**Locating the strain along [1-100] under uniaxial stress at which BN (P-6m2) reaches a target mean nearest-neighbour distance**

We want to find the strain along [1-100] under uniaxial stress at which BN (P-6m2) has a mean nearest-neighbour distance of 1.4132 Å, give or take 0.0020 Å. The runs use r2SCAN+rVV10 in the unnamed code. Keep in mind that calculations can be run only at -4.5, -3, -1.5 and 0 %, so the answer has to be one of these settings.

We start at 0 % and obtain 1.4435 Å. The result so far is too high, and stretching a crystal usually moves its atoms apart. On that basis the search continues with -3 %, which returns 1.4129 Å.

This is within the tolerance, so the search ends here. An interpolation between the runs suggests that exactly 1.4132 Å lies at about -2.97 %.